Which biaxial strain in the (100) plane gives Al2GaIn2P5 (Cm) a volume per atom of 23.425 Å³, within 0.030 Å³? We address this with MACE-MPA-0 calculations in MACE 0.3.16. Calculations are available only at 0, +0.75, +1.5 and +2.25 %.

At +2.25 %, the first calculation yields 23.619 Å³. The result to date is too high. The next step follows from the fact that stretching a crystal usually gives it more volume. Setting +0.75 % gives 23.196 Å³. A linear estimate from the last two runs points to about +1.56 %. We run the closest available setting, +1.5 %. This yields 23.406 Å³. With this result inside the tolerance, the search stops.